The task is to find, among 14 crystals of four elements, a crystal whose minimum direct gap is 4.06 eV. A deviation of 0.08 eV is allowed. The calculations use r2SCAN in the unnamed code, one crystal after another.

Each candidate's mean nearest-neighbour distance is known from earlier calculations and is shown in the table.

| candidate | structure | mean nearest-neighbour distance (Å) |
|---|---|---|
| Mg2ZrHfO6 | P4/mmm | 2.20 |
| Al3Ga2InN6 | P31m | 1.92 |
| Cs2Pb2I3Br3 | Pmmm | 3.28 |
| Ba2ZnAsN | P2_1/m | 2.36 |
| ZrHfPb2O6 | Fm-3m | 2.24 |
| TaNbAg2O6 | R-3 | 2.08 |
| LiTaCu2Te4 | P-42m | 2.63 |
| Ba4Zr3SnO12 | P4/mmm | 2.26 |
| LiTi2BiO6 | P4/mmm | 2.07 |
| NaLaSn2O6 | P4/mmm | 2.17 |
| BaHfAl2O6 | P4/mmm | 1.99 |
| Na3PSe2S2 | Fmm2 | 2.39 |
| BaZrTi2O7 | Imma | 2.02 |
| BeAl2SiN4 | I-42m | 1.79 |

To choose, we look at earlier results for crystals of four elements. There, a smaller minimum direct gap mostly goes with a larger mean nearest-neighbour distance. First we calculate Al3Ga2InN6. This gives 2.62 eV. The value falls short of the target. Next is BeAl2SiN4, with a smaller mean nearest-neighbour distance, namely 1.79 Å. The calculation gives 4.04 eV. This crystal is the one we were looking for.